Aim: find which of 16 crystals that contain tin has a volume per atom of 13.218 Å³, within 0.600 Å³. The volume per atom is calculated with r2SCAN in VASP, one candidate at a time.

The candidates, with their known mean atomic mass:

```json
[
  {"candidate": "SnGeSiC (Cm)", "mean atomic mass (u)": 57.86},
  {"candidate": "Zn2SiSnAs4 (I-4)", "mean atomic mass (u)": 72.16},
  {"candidate": "Si3Sn2C3 (P3m1)", "mean atomic mass (u)": 44.71},
  {"candidate": "Si4SnC5 (R3m)", "mean atomic mass (u)": 29.11},
  {"candidate": "ZrSnO4 (P-42_1m)", "mean atomic mass (u)": 45.66},
  {"candidate": "Nb3Sn (Cu3Au type)", "mean atomic mass (u)": 99.36},
  {"candidate": "GeSn4PbTe6 (C2/m)", "mean atomic mass (u)": 126.69},
  {"candidate": "ZnSnSbP (Cc)", "mean atomic mass (u)": 84.21},
  {"candidate": "CdSnS2 (P4/mmm)", "mean atomic mass (u)": 73.81},
  {"candidate": "CdGe2SnO7 (C2)", "mean atomic mass (u)": 44.40},
  {"candidate": "Au12Sn3Sb (Pmm2)", "mean atomic mass (u)": 177.60},
  {"candidate": "ZrSn3O8 (I-42m)", "mean atomic mass (u)": 47.95},
  {"candidate": "GeSn3Se4 (R3m)", "mean atomic mass (u)": 93.08},
  {"candidate": "SiGeSn2O8 (I-4)", "mean atomic mass (u)": 38.84},
  {"candidate": "GeSnN2 (R-3m)", "mean atomic mass (u)": 54.84},
  {"candidate": "Si5Sn (P2/m)", "mean atomic mass (u)": 43.19}
]
```

Earlier data on crystals that contain tin: mean atomic mass and volume per atom mostly rise together. So a higher mean atomic mass points to a larger volume per atom. This guides the selection.

The search starts with GeSn3Se4. Result: 27.108 Å³. Too high. So the next candidate has a lower mean atomic mass. This is SiGeSn2O8, at 38.84 u. Result: 10.075 Å³. A linear estimate places the target near a mean atomic mass of 48.85 u. The next candidate is ZrSn3O8 (47.95 u), the closest of those remaining, with a result of 11.473 Å³. A straight line through the last two results puts the target at a mean atomic mass of about 59.32 u. Closest among those left is SnGeSiC (57.86 u), which gives 18.305 Å³. A straight line through the last two results puts the target at a mean atomic mass of about 50.48 u. Of the candidates left, GeSnN2 comes nearest with 54.84 u, and it gives 12.958 Å³. This crystal meets the target. The search is complete.